Which biaxial strain in the (0001) plane brings the volume per atom of YScAl2O6 (P-3m1) to 11.01 Å³? We accept results within 0.02 Å³. Each run is done with VASP at the PBE level. Runs are only possible at -3, -2, -1 and 0 %.

We start at 0 %. The result is 11.30 Å³. So far the result is too high. From physics, stretching a crystal usually gives it more volume. The next setting is chosen on the side this points to. −2 % gives 11.07 Å³. We moved in the right direction but fell short. So we go on to −3 %. The result is 10.96 Å³. No setting reaches the target of 11.01 Å³. The results for −3 % and −2 % lie on either side of it. Neither is within the tolerance. The closest is −3 %, with 10.96 Å³. A straight line between the two results reaches the target at about −2.5 %.